Which of 13 crystals that contain tungsten has a density of 11.9 g/cm³, within 0.4 g/cm³? The density is calculated with PBE in the unnamed code, one candidate at a time. For each candidate, the mean atomic mass is known in advance:

| candidate | structure | mean atomic mass (u) |
|---|---|---|
| WS | zinc blende | 108 |
| W3C | Cmcm | 141 |
| V2W | R-3m | 95 |
| Co2W | P-62m | 101 |
| WF3 | Cu3Au type | 60 |
| NbAl6W | Fm-3m | 55 |
| WF3 | Fm-3m | 60 |
| TaW4 | I4/m | 183 |
| WGe5 | P4/mmm | 91 |
| ScWSe2O2 | Fmm2 | 70 |
| TiTaAlWC4 | P1 | 61 |
| W3Sn2P | R-3m | 137 |
| CrW | WC type | 118 |

Among crystals that contain tungsten, a higher mean atomic mass has mostly gone with a higher density in earlier results. The search uses this to pick the next candidate. First, WS is calculated: 6.8 g/cm³. The result falls short of the target. W3C, whose mean atomic mass is higher at 141 u, follows and gives 16.7 g/cm³. A straight line through the last two points suggests a mean atomic mass of about 125 u, so CrW, with 118 u, is next. It gives 13.3 g/cm³. Closest result: CrW, with 13.3 g/cm³. According to the results and the search rule, the wanted mean atomic mass lies between 108 u and 118 u. None of the untried candidates has a value there.